# Looking through films that contain magnesium for the right band gap

We had 13 films that contain magnesium and wanted one with a band gap of 3.01 eV, give or take 0.10 eV. Each candidate took its own PBEsol calculation in VASP 6.6.1, one after the other. Here is the mean nearest-neighbour distance for each candidate, as known from earlier calculations.

\begin{tabular}{lrrr}
\hline
candidate & crystal structure & film & mean nearest-neighbour distance (Å) \\
\hline
MgF2(100) & rutile & 9.3 Å & 1.95 \\
MgSnO3(0001) & R-3 & 18.8 Å & 2.02 \\
Li2MgPb(0001) & P6\_3/mmc & 4.3 Å & 2.77 \\
MgCdSeS(11-20) & R3m & 6.2 Å & 2.46 \\
LaMgAg2(110) & – & 10 Å, La at the surface & 2.90 \\
MgSiN2(110) & I-42d & 6.5 Å & 1.78 \\
MgCdTeS(11-20) & P3m1 & 6.5 Å & 2.51 \\
MgScGaO4(11-20) & R3m & 4.9 Å & 1.93 \\
MgGeTeO2(100) & – & 11 Å, Te at the surface & 2.07 \\
MgCd3S4(010) & P2\_1/m & 3.8 Å & 2.45 \\
Mg2Zn3SnO6(10-10) & – & 10 Å, Sn at the surface & 2.02 \\
LiMgN(101) & P4\_2/mmc & 8.6 Å & 2.08 \\
Mg5TeS4(100) & I-4m2 & 6.2 Å & 2.43 \\
\hline
\end{tabular}

Earlier work on films that contain magnesium had shown that a larger mean nearest-neighbour distance mostly meant a smaller band gap, so we chose accordingly.

Our first calculation was for MgGeTeO2(100) and gave a band gap of 0.00 eV.

With the result below the target, we chose MgScGaO4(11-20), which had a smaller mean nearest-neighbour distance at 1.93 Å, and got 3.05 eV.

This was the crystal we wanted, so we stopped there.